# Tuning the density of Hf3Si2 (P4/mbm) by share of Hf replaced by Ti

Search over share of Hf replaced by Ti for Hf3Si2 (P4/mbm). Goal: density = 4.219 g/cm³ within 0.300 g/cm³. Runs: PET-MAD-S 1.6, UPET. Runs are available only at 0, 16.7, 50, 83.3 and 100 %.

Start at 16.7 %. Result: 9.980 g/cm³.

High by more than the tolerance. Second point at 50 %: 7.919 g/cm³.

Still short of the target. Further on at 83.3 % gives 5.620 g/cm³.

Right direction, not far enough. Next at 100 %: 4.357 g/cm³.

That meets the tolerance. No further runs needed.